Search among sheets that contain sulfur for a set minimum direct gap

Which of these 12 sheets that contain sulfur has a minimum direct gap of 0.285 eV, within 0.050 eV? We calculate the minimum direct gap one candidate at a time, using PBE+D3(BJ) in CP2K. From earlier calculations, the mean nearest-neighbour distance of every candidate is known. It is listed below.

```
candidate           form  mean nearest-neighbour distance (Å)
GeSnSe2S2   single layer                               2.5350
Ga2SeS          2 layers                               2.4169
SnS2            3 layers                               2.5996
Al8Te2Se5S  single layer                               2.4595
Sb2Te2S         2 layers                               2.9237
LuBiS2O     single layer                               2.4583
In4TeSe2S   single layer                               2.6505
Sb4Te4SeS       2 layers                               2.9236
SnSeS           3 layers                               2.6590
Sn2SeS3         2 layers                               2.6304
GeSn3S8         2 layers                               2.5295
Sn3Se2S4    single layer                               2.6283
```

For sheets that contain sulfur, earlier results show a trend: those with a larger mean nearest-neighbour distance mostly have a smaller minimum direct gap. The search uses this.

Run 1 is GeSnSe2S2. The minimum direct gap comes out at 0.449 eV. Too high, so we look for a larger mean nearest-neighbour distance. SnS2 has 2.5996 Å. It gives 1.659 eV. The run on SnS2 did not follow the mean nearest-neighbour distance trend. The result moved away from the target. The search goes on. A larger mean nearest-neighbour distance should lower the result, so we calculate Sb2Te2S, with 2.9237 Å, and find 0.308 eV. The target was 0.285 eV. This crystal meets it, so the search stops.